I went looking among 10 crystals that contain strontium for one with a Young's modulus of 182.41 GPa (tolerance 5.00 GPa), running SevenNet with SevenNet-l3i5 on one candidate after another.

The table below lists the formation energy of each candidate, which I took from earlier calculations.

```
candidate                  formation energy (eV/atom)
SrCaZr2O6 (Pmm2)                                -3.16
Sr2HfTiO6 (Amm2)                                -3.25
Sr2CaHf3O9 (P4/mmm)                             -3.33
SrNbO3 (cubic perovskite)                       -2.76
BaSr2Ru3O9 (Cmmm)                               -1.72
SrPbS2O6 (Pm)                                   -1.74
SrCaCu2S4 (P4/mmm)                              -1.03
Sr4Al3GaGe4 (P-6m2)                             -0.49
SrCa2P2 (P-3m1)                                 -1.13
Sr2TaRuO6 (C2/m)                                -2.47
```

The choice was guided by earlier results on crystals that contain strontium: those with a higher formation energy mostly have a lower Young's modulus.

I began with Sr2CaHf3O9 and found a Young's modulus of 231.92 GPa. That was too high. I tried Sr2TaRuO6 next, with a formation energy of -2.47 eV/atom, which is higher, and found 123.21 GPa. Joining the last two results with a straight line, I expected the target at a formation energy of roughly -2.94 eV/atom. So I took SrNbO3 (-2.76 eV/atom) and got 183.77 GPa. That makes this the crystal I was after, matching 182.41 GPa closely enough.